# Search for the biaxial strain in the (0001) plane that sets the volume per atom of SnBi4Te7 (P-3m1)

We determine, with rev-vdW-DF2 calculations in VASP 6.6.1, the biaxial strain in the (0001) plane that brings the volume per atom of SnBi4Te7 (P-3m1) to 34.55 Å³ within 0.04 Å³. The available settings are limited to -1.5, -0.75, 0, +0.75 and +1.5 %.

A first calculation at 0 % gives 34.30 Å³. So far the value is too low. The next setting, +0.75 %, is chosen on the side indicated by the fact that stretching a crystal usually gives it more volume, and it gives 34.53 Å³. The result lies within the tolerance, so the search stops here.